I look for a longitudinal speed of sound of 7.5 km/s, within 0.2 km/s, among 16 crystals of three elements. Each candidate is calculated separately with PBEsol in VASP.

Known mean nearest-neighbour distances of the candidates, from earlier calculations:

| candidate | mean nearest-neighbour distance (Å) |
|---|---|
| Ga4SbP3 (P-43m) | 2.4106 |
| CuSi2P3 (Imm2) | 2.2299 |
| Y4InCu3 (Im-3m) | 3.0487 |
| Mg3TeSe2 (Cmc2_1) | 2.6083 |
| K3TeF (Pm-3m) | 2.8273 |
| Rb4Br3Cl (Pm-3m) | 3.3899 |
| Cd4Te3Se (P4/mmm) | 2.8910 |
| Ti3Cu2W (P4/mmm) | 2.6507 |
| Y2AsP (P4/mmm) | 2.8388 |
| K4H3F (Pm-3m) | 2.7494 |
| Ba3CdO4 (Pm-3m) | 2.6681 |
| Zr3HfC4 (Pm-3m) | 2.3274 |
| Ga4CoIr3 (Im-3m) | 2.5880 |
| Ti2VGe6 (C222) | 2.6137 |
| Hg4TeSe3 (P-43m) | 2.6897 |
| ZrNi2Si2 (I4/mmm) | 2.3738 |

My choice follows earlier results for crystals of three elements, in which the longitudinal speed of sound is mostly lower where the mean nearest-neighbour distance is larger.

1. I start with Hg4TeSe3. Its longitudinal speed of sound comes out at 2.9 km/s.
2. Below target. The next choice is CuSi2P3, with a smaller mean nearest-neighbour distance of 2.2299 Å, giving 7.3 km/s.

This crystal meets the target. Done after two runs.